To see where the volume per atom of RbK5S6 (Amm2) comes to 30.725 Å³ within 0.080 Å³, I varied the biaxial strain in the (100) plane and calculated each case with PBE in VASP. Any run I do has to be at one of -4.5, -3, -1.5 and 0 %, as no other settings are possible.

Starting at 0 %, I got a value of 32.209 Å³.

The last result was too high, and since stretching a crystal usually gives it more volume, -1.5 % was the sensible next setting. That run gave 31.683 Å³.

A straight line through the last two runs reaches the target at about -4.2 %. The nearest setting I could use was -4.5 %, and it gave 30.689 Å³.

Close enough to the target, so I stopped here.